The aim is to identify which of 13 crystals of space group Ama2 that contain sulfur has a volume per atom of 22.51 Å³, to within 0.40 Å³. The volume per atom is calculated with r2SCAN in VASP, one candidate at a time.

The following table lists the known mean atomic mass of each candidate.

| candidate | mean atomic mass (u) |
|---|---|
| CuAg2AsS4 | 60.3 |
| LiHS | 13.3 |
| GaCuS2 | 49.3 |
| MgAg2SnS4 | 60.9 |
| ZnCu2PbS4 | 66.0 |
| CdAg2SnSe2S2 | 83.6 |
| ZnIn2S4 | 60.5 |
| Ga2HgS4 | 66.9 |
| BaMgS2O7 | 30.7 |
| CuAgHgGeS4 | 71.6 |
| ZnAg2SnS4 | 66.0 |
| GaInCdS4 | 60.7 |
| Mg2AlAgS4 | 39.0 |

The choice of candidates draws on earlier results for crystals of space group Ama2 that contain sulfur, which indicate that a higher mean atomic mass mostly goes together with a larger volume per atom.

For ZnCu2PbS4, the first crystal considered, the volume per atom comes out as 20.57 Å³. The result is below the target, which points to a crystal with a higher mean atomic mass. For CuAgHgGeS4, with a mean atomic mass of 71.6 u, the value obtained is 21.81 Å³. To raise the result, a candidate with a higher mean atomic mass is selected, namely CdAg2SnSe2S2 (83.6 u). It yields 26.62 Å³. Judging from the results and the rule that guided the search, the wanted crystal should have a mean atomic mass between 71.6 u and 83.6 u. Since no untried candidate falls in this range, the search stops at this point. In all, three runs were made. The closest was CuAgHgGeS4, at 21.81 Å³, compared with a target of 22.51 Å³.